Of 8 crystals that contain bromine, the one whose band gap equals 7.14 eV to within 0.20 eV is to be identified. Calculations are done singly, with PBE0@PBE using GPAW 26.7.0. Structural relaxation was carried out separately, with PBEsol, before the present calculations. For all candidates, the mean atomic mass is available in advance. The values are as follows.

<table>
<tr><th>candidate</th><th>structure</th><th>mean atomic mass (u)</th></tr>
<tr><td>RbBrF6</td><td>R-3</td><td>34.92</td></tr>
<tr><td>Ag3BrCl2</td><td>I4/mmm</td><td>79.07</td></tr>
<tr><td>Cs2Pb2BrCl5</td><td>Cmmm</td><td>93.74</td></tr>
<tr><td>Sn4P4I3Br</td><td>Cm</td><td>88.28</td></tr>
<tr><td>Cs2AgBiBr6</td><td>Fm-3m</td><td>106.21</td></tr>
<tr><td>K2BrClO6</td><td>Cm</td><td>28.95</td></tr>
<tr><td>Cs2Ca2BrCl5</td><td>Cmmm</td><td>60.31</td></tr>
<tr><td>Li4BrCl3</td><td>Pm-3m</td><td>26.75</td></tr>
</table>

Earlier results for crystals that contain bromine show that those with a higher mean atomic mass mostly have a smaller band gap. This trend guides the choice of candidates here.

1. Starting with Cs2AgBiBr6, the result was 2.75 eV.
2. The value lies below the target. The next calculation was for Cs2Ca2BrCl5, which has a lower mean atomic mass (60.31 u), and the result was 7.21 eV.

This identifies the crystal in question, and no further candidates were examined.